Calculations with LDA in SIESTA were made one candidate at a time to find which of 13 films with (0001) faces had a work function of 5.226 eV, with a tolerance of 0.070 eV. Values of the mean nearest-neighbour distance, known for each candidate from earlier work, are given in the table below.

```
candidate	crystal structure	film	mean nearest-neighbour distance (Å)
Ag3Au(0001)	–	10 Å, Ag at the surface	2.83
Al2Tl3(0001)	–	14 Å, Al at the surface	3.08
ReTc(0001)	–	9 Å, Re at the surface	2.59
Cu(0001)	hcp	12.5 Å	2.48
TcW(0001)	–	9 Å, W at the surface	2.69
Ag3Au2(0001)	R-3m	11.8 Å	2.85
RhRu2(0001)	CdI2 type	13.2 Å	2.61
Tl3Cd2(0001)	–	14 Å, Cd at the surface	3.17
Tl(0001)	–	14 Å, Tl at the surface	3.27
CoNi2(0001)	CdI2 type	12.0 Å	2.39
Mg3Ag3Au2(0001)	–	10 Å, Mg at the surface	2.81
Mg(0001)	hcp	7.7 Å	3.13
Co3Pd2(0001)	–	10 Å, Pd at the surface	2.42
```

The selection was guided by earlier results for films with (0001) faces, in which the work function was mostly smaller where the mean nearest-neighbour distance was larger.

Starting with Al2Tl3(0001), the calculation gave 4.102 eV. Too low a value led to ReTc(0001), whose mean nearest-neighbour distance of 2.59 Å was smaller. The calculation gave 5.005 eV. A straight line through the two most recent results met the target at a mean nearest-neighbour distance of about 2.47 Å. Since Cu(0001) came nearest with 2.48 Å, it was taken next and gave 5.250 eV. This crystal matched the target, and the search was complete after three runs.